**Search among crystals of space group Pm-3m for a set effective electron mass**

The task is to find an effective electron mass of 0.413 mₑ, within 0.020 mₑ, among 13 crystals of space group Pm-3m. Candidates are calculated one at a time using WC in FLEUR MaX-R8.1. Before these calculations, all structures were relaxed with a different method, PBEsol. Earlier calculations already provide the band gap for every candidate, listed here.

```json
[
  {"candidate": "Ba3PbSe4", "band gap (eV)": 1.5},
  {"candidate": "Sn3PbF8", "band gap (eV)": 3.2},
  {"candidate": "Na8Se3S", "band gap (eV)": 2.1},
  {"candidate": "Cs4ClF3", "band gap (eV)": 5.1},
  {"candidate": "Na8SeS3", "band gap (eV)": 2.3},
  {"candidate": "SrPb3Te4", "band gap (eV)": 0.8},
  {"candidate": "Sr3PbTe4", "band gap (eV)": 1.3},
  {"candidate": "Ca3BiCl3", "band gap (eV)": 1.7},
  {"candidate": "Rb4I3F", "band gap (eV)": 3.6},
  {"candidate": "Rb4IF3", "band gap (eV)": 4.4},
  {"candidate": "SnPb3F8", "band gap (eV)": 3.5},
  {"candidate": "Na3LiH4", "band gap (eV)": 3.4},
  {"candidate": "Cs3KF4", "band gap (eV)": 5.3}
]
```

Candidates are chosen using a trend seen in earlier results for crystals of space group Pm-3m. Those with a larger band gap mostly show a larger effective electron mass.

The first candidate is Na3LiH4, and its effective electron mass comes out as 0.629 mₑ. The result exceeds the target. We move to a smaller band gap and take Ca3BiCl3 (1.7 eV), which yields 0.423 mₑ. The result is close enough to 0.413 mₑ, and this crystal completes the search.